**A search of crystals that contain nitrogen for a given mean nearest-neighbour distance**

Among 11 crystals that contain nitrogen, one is to be found whose mean nearest-neighbour distance equals 2.285 Å within a tolerance of 0.040 Å. The candidates are calculated one after another, with PBE+D3 in CP2K. Below, each candidate is listed together with its known mean atomic mass.

| candidate | structure | mean atomic mass (u) |
|---|---|---|
| Ga4In2As5N | Cm | 74.8 |
| LiNO3 | R-3c | 13.8 |
| AlIn7AsN7 | Pm | 62.7 |
| Ga4In2As3N3 | Cm | 64.6 |
| In2PN | P3m1 | 68.7 |
| LiHN2O6 | R32 | 13.2 |
| Cu2IN | C2 | 67.0 |
| AlN | wurtzite | 20.5 |
| InBPN | P-6m2 | 42.7 |
| In2PN | P-4m2 | 68.7 |
| Ca2N | R-3m | 31.4 |

Among crystals that contain nitrogen, a higher mean atomic mass has mostly been found to go with a larger mean nearest-neighbour distance. The choice of candidates is guided accordingly. For InBPN, taken first, the mean nearest-neighbour distance comes out as 1.980 Å. This is too low, so a crystal with a higher mean atomic mass is taken next: AlIn7AsN7, whose mean atomic mass is 62.7 u. It gives 2.139 Å. The value lies below the target. A candidate with a higher mean atomic mass is therefore needed, and Ga4In2As5N, with 74.8 u, is calculated, giving 2.354 Å. This is too high, so a crystal with a lower mean atomic mass is taken next: In2PN (P3m1), whose mean atomic mass is 68.7 u. It gives 2.293 Å. The search is concluded here, as this crystal gives the required value.